### Screening of crystals that contain fluorine for a target mean nearest-neighbour distance

Target: a mean nearest-neighbour distance of 1.68 Å, within 0.05 Å, among 11 crystals that contain fluorine. Each candidate is calculated in turn with PBEsol+D3(BJ) in GPAW 26.7.0.

The candidates, with their known mean atomic mass:

```
candidate                  mean atomic mass (u)
ClF3 (Cmc2_1)                             23.11
BaBrF (P4/nmm)                            78.74
NaAsF6 (R-3)                              26.49
KMgF3 (cubic perovskite)                  24.08
LiF (rock salt)                           12.97
RbCdF3 (cubic perovskite)                 50.97
NaBiF6 (R-3)                              43.24
LiHF2 (R-3m)                              11.49
NaSbF6 (R-3)                              32.34
AgF (rock salt)                           63.43
BaIF (P4/nmm)                             94.41
```

Earlier results for crystals that contain fluorine show that those with a higher mean atomic mass mostly have a larger mean nearest-neighbour distance. This was used to guide the choice.

For NaBiF6, taken first, the mean nearest-neighbour distance is 2.04 Å. Since the last value exceeds the target, a candidate with a lower mean atomic mass is chosen. ClF3 (23.11 u) gives 1.70 Å. With this, a crystal matching the target of 1.68 Å is identified. The search ends here.